Which of 8 crystals with the Heusler structure that contain silver has a volume per atom of 17.670 Å³, within 0.090 Å³? We calculate the volume per atom one candidate at a time with LDA in GPAW. The table below lists the mean atomic mass of each candidate, which is already known.

```
candidate  mean atomic mass (u)
ScGaAg2                   82.60
Cu2AgGe                   76.90
ScAlAg2                   71.92
Li2AgSn                   60.12
Li2AgBi                   82.68
ScInAg2                   93.88
HfInAg2                  127.26
Y2AgAu                   120.66
```

Guiding the search is a trend seen earlier in crystals with the Heusler structure that contain silver, whose members with a higher mean atomic mass mostly show a larger volume per atom. The first candidate is Cu2AgGe, with a volume per atom of 13.500 Å³. The value lies below the target. Next is Y2AgAu, whose mean atomic mass of 120.66 u is higher, and it gives 21.840 Å³. The linear estimate from the last two results is a mean atomic mass of about 98.78 u. ScInAg2, with 93.88 u, is nearest among those left and gives 17.900 Å³. With the result too high, we turn to Li2AgBi, which has a lower mean atomic mass (82.68 u). Result: 17.266 Å³. Of all the crystals tried in four runs, ScInAg2 came closest, at 17.900 Å³. The results and the rule guiding the search point to a mean atomic mass between 82.68 u and 93.88 u for the wanted crystal, yet no untried candidate lies in that window, so the search stops without a match.